**Selecting one of the crystals of space group R3m that contain sulfur by its volume per atom**

Among 14 crystals of space group R3m that contain sulfur, we look for a volume per atom of 21.31 Å³. A deviation of up to 0.40 Å³ is accepted. Candidates are calculated one by one with PET-OMAD-S, using UPET 0.3.1.

The table below gives the mean atomic mass of all candidates. These values are known beforehand.

| candidate | mean atomic mass (u) |
|---|---|
| Zn4TeSeS2 | 66.5 |
| AgSbSeS | 85.2 |
| Zn3CdSeS3 | 60.5 |
| CdS | 72.2 |
| Cd5SeS4 | 76.9 |
| LiCSN | 16.3 |
| ZnIn4As4S | 85.6 |
| ZnBeS2 | 34.6 |
| ZnHgS2 | 82.5 |
| Zn4CdSeS4 | 58.1 |
| Zn3Be2Se2S3 | 46.8 |
| CdPbS2 | 95.9 |
| NiS | 45.4 |
| MgZn3SeS3 | 49.4 |

For crystals of space group R3m that contain sulfur, a higher mean atomic mass mostly means a larger volume per atom. We use this to choose the next candidate.

1. We start with ZnIn4As4S. The result is 26.65 Å³.
2. This is too high. So the next crystal should have a lower mean atomic mass. We take Zn3CdSeS3, with mean atomic mass 60.5 u. It gives 21.27 Å³.

This crystal meets the target of 21.31 Å³. The search ends after two runs.